### Effective electron mass across crystals of space group R3m: finding a suitable candidate

Using PBEsol in CP2K 2026.2, we calculate the effective electron mass of 11 crystals of space group R3m one by one until we find a value within 0.050 mₑ of 0.849 mₑ. Before these calculations, all structures had been relaxed with r2SCAN.

Earlier calculations give the following values of minimum direct gap for the candidates:

| candidate | minimum direct gap (eV) |
|---|---|
| NaAsBrN | 1.4 |
| Al5B2P7 | 1.2 |
| Al3In2P5 | 1.5 |
| CsKNb2O6 | 2.8 |
| ScAlO3 | 4.3 |
| Al5As3P2 | 2.1 |
| Sc3In2N5 | 1.0 |
| K2TaNbO6 | 2.1 |
| CsAlBr2Cl2 | 1.9 |
| AlGaIn3P5 | 0.7 |
| KLiNb2O6 | 2.6 |

Earlier results for crystals of space group R3m show that those with a larger minimum direct gap mostly have a larger effective electron mass. We use this to guide the choice of the next candidate.

The calculation for ScAlO3, our first candidate, returns 1.503 mₑ. To bring the value down toward the target, we try a smaller minimum direct gap. CsKNb2O6, at 2.8 eV, gives 1.408 mₑ. Too high. We move to a crystal with a smaller minimum direct gap, namely Al3In2P5 (1.5 eV), which gives 0.348 mₑ. To bring the value up toward the target, we try a larger minimum direct gap. KLiNb2O6, at 2.6 eV, gives 0.828 mₑ. That result is within the tolerance, so this crystal is the one sought.